We look for a crystal among 16 films with (100) faces that contain nitrogen whose electron affinity is 3.39 eV, to within 0.10 eV. Each candidate is calculated in turn with PBE0@PBE, using GPAW 26.7.0. Before these calculations, all structures were relaxed with PBEsol.

Previous calculations have established the band gap of each candidate. These values are collected here.

\begin{tabular}{lrrr}
\hline
candidate & crystal structure & film & band gap (eV) \\
\hline
RbAsC2N2(100) & – & 9 Å, As at the surface & 3.886 \\
MgSiN2(100) & Pna2\_1 & 5.3 Å & 4.304 \\
GaAlN2(100) & P-4m2 & 14.1 Å & 4.141 \\
MgGeN2(100) & Pna2\_1 & 13.7 Å & 3.424 \\
ZnGeN2(100) & Pna2\_1 & 13.6 Å & 3.142 \\
GaAl3N4(100) & Pmn2\_1 & 6.3 Å & 4.531 \\
RbC2N3(100) & – & 9 Å, N at the surface & 6.399 \\
CsCSN(100) & Pnma & 4.0 Å & 5.969 \\
RbPC2N2(100) & – & 9 Å, P at the surface & 4.533 \\
Al2GaP2N(100) & Imm2 & 3.6 Å & 2.882 \\
SiGeN2O(100) & – & 10 Å, N at the surface & 5.144 \\
AlBN2(100) & Pmn2\_1 & 12.7 Å & 4.675 \\
AlGaInN3(100) & P2\_1 & 9.8 Å & 3.203 \\
AlNO4(100) & P2\_1 & 3.9 Å & 7.935 \\
Al4N3F3(100) & C2 & 12.2 Å & 3.651 \\
Si2Ge2AsN3O2(100) & – & 10 Å, As at the surface & 3.058 \\
\hline
\end{tabular}

The choice of candidates is guided by earlier results for films with (100) faces that contain nitrogen, in which a larger band gap mostly came with a smaller electron affinity.

We start with GaAlN2(100), which gives 2.88 eV. This is too low, so a crystal with a smaller band gap is next: MgGeN2(100), whose band gap is 3.424 eV. It gives 2.72 eV. For MgGeN2(100) the value moved the wrong way, which shows that the band gap is not the only factor. The search continues from here. To bring the value up, we go to a smaller band gap. The candidate Al2GaP2N(100), at 2.882 eV, gives 3.43 eV. This is the crystal that was looked for, so the search ends here.